### Strain along [010] under uniaxial stress and the minimum direct gap of Al2GaInSb3As (Pm)

At which strain along [010] under uniaxial stress does the minimum direct gap of Al2GaInSb3As (Pm) reach 0.390 eV, within 0.004 eV? Calculations with r2SCAN in GPAW 26.7.0 answer this. The available settings are -2, -1, 0, +1 and +2 %. No others can be used.

We start at 0 %. The result is 0.443 eV.

This is too high. One run does not show which way to go. So a second run is made at −1 %. It gives 0.419 eV.

A straight line through the last two runs reaches the target at about −2.2 %. The nearest available setting is −2 %. It gives 0.389 eV.

The result lies within the tolerance. No further runs are needed.